Which of 13 films with (11-20) faces has an electron affinity of 3.289 eV, within 0.060 eV? We calculate the electron affinity for one candidate at a time, with PBEsol in Quantum ESPRESSO.

From earlier calculations we already know the band gap for each candidate:

<table>
<tr><th>candidate</th><th>crystal structure</th><th>film</th><th>band gap (eV)</th></tr>
<tr><td>Zn2Cd3Se2S3(11-20)</td><td>R3m</td><td>6.1 Å</td><td>1.78</td></tr>
<tr><td>AlGaSbP(11-20)</td><td>P3m1</td><td>4.1 Å</td><td>1.55</td></tr>
<tr><td>ZnCdAsI(11-20)</td><td>R3m</td><td>4.4 Å</td><td>2.36</td></tr>
<tr><td>ScAlInN3(11-20)</td><td>P3m1</td><td>9.4 Å</td><td>0.40</td></tr>
<tr><td>AlGa2As2P(11-20)</td><td>P3m1</td><td>4.0 Å</td><td>1.72</td></tr>
<tr><td>ScAl3N4(11-20)</td><td>P3m1</td><td>6.4 Å</td><td>2.61</td></tr>
<tr><td>YScO3(11-20)</td><td>R3c</td><td>8.3 Å</td><td>3.64</td></tr>
<tr><td>AlGa3InP5(11-20)</td><td>R3m</td><td>3.9 Å</td><td>1.85</td></tr>
<tr><td>In2B2AsP3(11-20)</td><td>–</td><td>7 Å, As at the surface</td><td>0.55</td></tr>
<tr><td>MgCd3Te2S2(11-20)</td><td>R3m</td><td>4.3 Å</td><td>2.22</td></tr>
<tr><td>ZnHgSeS(11-20)</td><td>R3m</td><td>4.1 Å</td><td>1.71</td></tr>
<tr><td>YScAl2N4(11-20)</td><td>R-3m</td><td>7.8 Å</td><td>0.76</td></tr>
<tr><td>BaSrHgAs2(11-20)</td><td>P3m1</td><td>9.2 Å</td><td>0.83</td></tr>
</table>

Earlier results for films with (11-20) faces show that those with a larger band gap mostly have a smaller electron affinity. We use this to guide the choice.

Candidate one is ZnHgSeS(11-20), and its electron affinity is 3.988 eV.

That is too high, so the next crystal should have a larger band gap: ScAl3N4(11-20), with 2.61 eV. It gives 2.536 eV.

The last two results give a linear estimate of about 2.14 eV for the band gap. Of the remaining crystals, MgCd3Te2S2(11-20), at 2.22 eV, is nearest, and it gives 3.561 eV.

From the last two results, a linear estimate gives a band gap of about 2.32 eV. We take ZnCdAsI(11-20), the nearest remaining crystal at 2.36 eV, and get 3.287 eV.

This is the crystal we were looking for.